I want the pressure at which GaIn3Se2S2 (P3m1) has a band gap of 0.84 eV, to within 0.01 eV. The runs are PBE+D3(BJ) calculations in the unnamed plane-wave code. Runs are possible at 0, 1.5, 3 and 6 GPa only, so I have to work with those points.

First run at 0 GPa: 0.59 eV. Result of the first run too low, and that run used the extreme setting at its end of the range. So I can only move one way. 3 GPa gives 0.68 eV.

The value moved toward the target without reaching it, so I continue to 6 GPa and get 0.84 eV. This is close enough to 0.84 eV, and the search ends.

Table of all runs so far, in the order made:

```
pressure (GPa)  band gap (eV)
0                        0.59
3                        0.68
6                        0.84
```